Identification of a crystal with a prescribed volume per atom among crystals that contain hydrogen

Which of 12 crystals that contain hydrogen has a volume per atom of 20.3 Å³, within 0.5 Å³, is examined here with PBEsol+D3(BJ) in SIESTA 5.4.2, the volume per atom being calculated for one candidate at a time. The table below lists the known mean atomic mass of each candidate.

| candidate | structure | mean atomic mass (u) |
|---|---|---|
| MgCdH4O4 | C2/m | 20.5 |
| GaH3NF3 | Aem2 | 18.0 |
| NaCdHBr2 | Pmmm | 59.2 |
| InH3NF3 | Aem2 | 23.6 |
| Ba2Na2H3F3 | P-4m2 | 38.1 |
| ZnH2SO5 | P-1 | 19.9 |
| PH13C16O2 | P-1 | 8.4 |
| H4C5 | P2_1/c | 7.1 |
| NaMgHBr2 | Pmmm | 41.6 |
| H6CNF | R3m | 5.7 |
| H13C16NO2 | P-1 | 7.9 |
| CdH2O2 | P-3m1 | 29.3 |

Earlier results for crystals that contain hydrogen show that those with a higher mean atomic mass mostly have a larger volume per atom. This trend was used to guide the choice of candidates. The search is begun with CdH2O2, giving 9.2 Å³. To raise the result, a crystal with a higher mean atomic mass is selected: NaCdHBr2 (59.2 u). Its calculation yields 21.1 Å³. The value is too high, and NaMgHBr2, having a lower mean atomic mass of 41.6 u, is therefore examined. It gives 20.2 Å³. This crystal meets the target within the tolerance and is thus the one being looked for.